This search goes through 10 crystals that contain silicon to find one with a mean nearest-neighbour distance of 2.251 Å within 0.030 Å. Candidates are calculated one by one using PBEsol in the unnamed code.

We already know the mean atomic mass of all candidates. Here it is:

| candidate | structure | mean atomic mass (u) |
|---|---|---|
| CaZrSi2 | Amm2 | 46.87 |
| VPdSi | P4/nmm | 61.82 |
| ZrHf2SiO8 | I-4 | 50.36 |
| Si3Ge | P-4m2 | 39.22 |
| Ti2SiGeO8 | C2 | 27.04 |
| CuAgSi4P6 | Cm | 39.13 |
| TaNbSi | P3m1 | 100.65 |
| NbSi3N4 | Pm-3m | 29.15 |
| GdPt2Si2 | I4/mmm | 120.72 |
| HfTi2WSi4 | Pmm2 | 71.30 |

Within crystals that contain silicon, earlier results link the two properties. Crystals with a higher mean atomic mass mostly have a larger mean nearest-neighbour distance, and we pick the next candidate with this in mind. Our first candidate, TaNbSi, gives a mean nearest-neighbour distance of 2.539 Å. The value is above the target, so we go to a lower mean atomic mass. HfTi2WSi4, with 71.30 u, gives 2.622 Å. The result for HfTi2WSi4 breaks the rule of thumb, a reminder that the mean atomic mass is not the only factor. The search continues. To bring the result down, we choose CuAgSi4P6, whose mean atomic mass of 39.13 u is lower. Its result is 2.245 Å. This is the one we were looking for, found after three runs.